## On the choice of number of layers that gives SnS2 (P6_3mc) a desired band gap

We ask what number of layers brings the band gap of SnS2 (P6_3mc) to 1.73 eV, allowing a deviation of 0.01 eV. The answer is sought through calculations with r2SCAN+D3(BJ) in VASP. Runs are possible at no settings other than 1, 2, 3 and 4 layers, so the question can be answered only to within the spacing of this set.

We begin at 3 layers, where the calculation gives 1.80 eV. This is too high, and since a single run does not show which way to go, a second run is made at 1 layer. It gives 1.97 eV. Since the last change took the result further from the target, the next setting, 4 layers, lies on the opposite side. It yields 1.73 eV. With this value inside the tolerance, the search comes to an end.